Target: a mean nearest-neighbour distance of 2.612 Å for ZrHf2Se3S3 (P3m1), within 0.001 Å, set by biaxial strain in the (0001) plane. Runs use r2SCAN+D3(BJ) in VASP 6.6.1. Runs can be performed at -1.5, -0.75, 0, +0.75 and +1.5 % and at no other setting.

The first run, at 0 %, gives 2.600 Å. The current value is too low. It is known that stretching a crystal usually moves its atoms apart, so the search moves to +1.5 % and obtains 2.613 Å. The target 2.612 Å is met within the tolerance, which ends the search after two runs.